The target was a minimum optical phonon frequency of 37.29 cm⁻¹ for Au (hcp), with a tolerance of 0.30 cm⁻¹, and the setting to find was the biaxial strain in the (11-20) plane. All runs used PBE in VASP 6.6.1. The calculations could only be run at -1.6, -0.8, 0, +0.8 and +1.6 %.

The first run, at 0 %, gave 36.44 cm⁻¹. The value was below the target, but a single run gave no direction, so I tried +0.8 % as well. That gave 33.86 cm⁻¹. The last step had gone the wrong way, so the next run was at -1.6 %, on the other side. It gave 39.06 cm⁻¹. From a linear estimate based on the last two runs, the target lay at about -0.78 %. I used -0.8 %, the nearest setting available, and got 37.96 cm⁻¹. I stopped once it was clear that no setting would work. -0.8 % and 0 % are neighbours, and their results enclosed 37.29 cm⁻¹, but neither came within the tolerance. A straight line through the two results crosses the target at about -0.45 %. The closest actual result was 37.96 cm⁻¹, for -0.8 %.